Which of 14 films that contain gallium has an ionisation energy of 5.9 eV, within 0.1 eV? To answer this, we calculated the ionisation energy of the candidates one at a time, with r2SCAN in VASP 6.6.1.

Previous calculations provide the band gap for all candidates, which are summarised in the table that follows.

```
candidate,crystal structure,film,band gap (eV)
GaSb(10-10),wurtzite,3.8 Å,1.46
GaP(110),zinc blende,17.5 Å,1.35
Al2Ga2AsP3(010),Cm,3.9 Å,2.33
Ga2BSbAs2(11-20),P3m1,5.8 Å,0.25
GaInSb2(100),Pmn2_1,4.5 Å,1.25
Ga5As2P3(100),C2,4.4 Å,0.29
GaBP2(11-20),R3m,7.1 Å,1.03
Li3Al2GaO6(010),C2/m,8.5 Å,4.13
AlGaAsP(11-20),P3m1,3.9 Å,2.26
GaIn4P5(11-20),R3m,6.1 Å,0.90
Al4GaAsP4(010),Cm,3.9 Å,2.48
Al3Ga2Sb4P(11-20),R3m,6.4 Å,0.36
AlGaIn3Sb5(11-20),R3m,6.8 Å,0.40
GaSiO3(10-10),P-31m,8.1 Å,3.76
```

The selection was guided by the trend seen earlier for films that contain gallium, in which a larger band gap mostly comes with a higher ionisation energy.

1. We began with GaSb(10-10) and obtained an ionisation energy of 5.1 eV.
2. That was lower than wanted, so the search continued with Al4GaAsP4(010), which has a larger band gap at 2.48 eV. Its result was 6.1 eV.
3. From a linear estimate based on the last two results we expected the target near a band gap of 2.28 eV, so we took AlGaAsP(11-20), the closest remaining candidate at 2.26 eV, and obtained 5.9 eV.

The calculation for AlGaAsP(11-20) gave 5.9 eV, which satisfies the target of 5.9 eV. In total the search took three runs.